Task: find the share of Ge replaced by Si that brings the lattice parameter a of Ge3SnO8 (C2/m) to 8.7833 Å. The result may deviate by 0.0200 Å. We compute with rigid-ion Morse in LAMMPS. The available settings are 0, 33.3, 66.7 and 100 %. No others can be used.

We start at 0 %. The result is 8.9714 Å. An extreme setting was tried first. The value there is too high. Only one direction is left open. Setting 33.3 % is run next. It yields 8.8748 Å. A straight line through the last two runs reaches the target at about 65 %. The nearest available setting is 66.7 %. It gives 8.7703 Å. That lies within the tolerance. The search took three runs.

The runs are summarized in the following table. They appear in the order in which they were carried out.

| share replaced (%) | a (Å) |
|---|---|
| 0 | 8.9714 |
| 33.3 | 8.8748 |
| 66.7 | 8.7703 |